Aim: to find which of 11 crystals of 5 elements has a volume per atom of 29.32 Å³, within 1.00 Å³. The volume per atom is calculated with PBE in CP2K, one candidate at a time. The mean atomic mass of each candidate is already known and is listed below.

| candidate | mean atomic mass (u) |
|---|---|
| HfTa2W2MoC6 (Pm) | 90 |
| Ba4Hf2TiSnO12 (I4/mmm) | 63 |
| ZrSiGePbO8 (P2) | 44 |
| Ga4Au4TeSe6S (Amm2) | 106 |
| ScGeSbTe2Se2 (I-4m2) | 93 |
| SrHfSnPbO6 (P4/mmm) | 69 |
| ZrSi4Ge4SnC2 (Pmm2) | 53 |
| TaNbW2S2O6 (Cm) | 67 |
| HfSi2Ge4SnO16 (Cm) | 37 |
| Ba3Sr3Pb2SO (I-42m) | 114 |
| Ga4In6SbAs3P6 (Pm) | 75 |

The choice is guided by earlier results for crystals of 5 elements: in most of them, a higher mean atomic mass is accompanied by a larger volume per atom.

ZrSiGePbO8 is calculated first, giving a volume per atom of 11.18 Å³. Below target. Next: HfTa2W2MoC6, higher mean atomic mass (90 u). Result: 10.95 Å³. Deviation from the rule for HfTa2W2MoC6: result further from target. The mean atomic mass is not all that counts. Search continued. Since the value lies below the target, Ga4Au4TeSe6S is chosen for its higher mean atomic mass of 106 u. Its result is 38.23 Å³. Estimate (straight line through the last two results): mean atomic mass about 101 u. Nearest remaining: ScGeSbTe2Se2 (93 u). Result: 28.81 Å³. This crystal is therefore the one sought, and no further candidates are examined.